A worked example: the volume per atom of TaCo3Ni3Mo (Pm) as a function of the biaxial strain in the (001) plane

Suppose we need the volume per atom of TaCo3Ni3Mo (Pm) to be 11.259 Å³, to within 0.010 Å³. At which biaxial strain in the (001) plane does that happen? Calculations with PBEsol in SIESTA 5.4.2 can tell us. Keep in mind that runs can only be done at the following settings: -2.25, -1.5, -0.75 and 0 %.

To begin, a run at 0 % yields 11.463 Å³.

So far the value is too high. Since stretching a crystal usually gives it more volume, the next setting should lie on the side this points to, so we try -1.5 %. It gives 11.265 Å³.

Here the result matches the target of 11.259 Å³ within the tolerance, and the search ends.